**A search over thickness of a film with (10-10) faces for a target minimum direct gap of InSb (wurtzite)**

The question here is which thickness of a film with (10-10) faces gives InSb (wurtzite) a minimum direct gap of 1.024 eV, within 0.050 eV. We calculate the minimum direct gap with HSE06+D3(BJ), using VASP. We first relax all structures with PBEsol and then carry out the calculations on them. For this question, the available settings are 4, 8, 12 and 15.9 Å, and we cannot compute any values in between.

The search starts at 4 Å, where the result is 2.046 eV. I start at one end of the range, and the result is too high. This leaves settings on one side only. With 12 Å, the value becomes 1.200 eV.

The direction is right but the step is too small. At 15.9 Å, further along, the result is 1.034 eV. Since the value is within the tolerance, the search ends.

To keep track of the steps, the table below sets out every run in the order in which it happens.

| thickness (Å) | minimum direct gap (eV) |
|---|---|
| 4 | 2.046 |
| 12 | 1.200 |
| 15.9 | 1.034 |